The task is to determine the pressure at which the lattice parameter c of BeCdSi2P4 (I-4) reaches 10.0651 Å, within 0.0200 Å. This is addressed by calculations with PBE in VASP 6.6.1. Only the following settings can be evaluated: 0, 4, 8, 12 and 16 GPa.

The starting point is 0 GPa. The result there is 10.5277 Å. With the result too high, the next setting is chosen on the side indicated by physics: pressure usually shortens the lattice parameters. The run at 4 GPa returns 10.3822 Å. A linear estimate from the last two runs places the target near 12.7 GPa. The run is therefore made at 12 GPa, the closest available setting, and gives 10.1545 Å. Using a linear estimate from the last two runs, the target lies at about 15.1 GPa. The nearest available setting, 16 GPa, gives 10.0613 Å. The result agrees with the target of 10.0651 Å within the tolerance, so no further runs are needed.